Sought here is the share of Ta replaced by Nb that gives TaRuSb (half-Heusler) a Young's modulus of 198.7 GPa within 0.6 GPa. The values come from PBEsol in VASP. At settings other than 0, 25, 50, 75 and 100 %, no runs can be done.

Starting at 100 % yields 189.8 GPa. With the first run at a limit of the range and its value too low, the remaining choices all lie on one side. The run at 75 % yields 192.7 GPa.

Drawing a straight line through the last two points puts the target near 23 %, so 25 % comes next and gives 198.6 GPa. This falls within the tolerance, so the search for 198.7 GPa ends with three runs.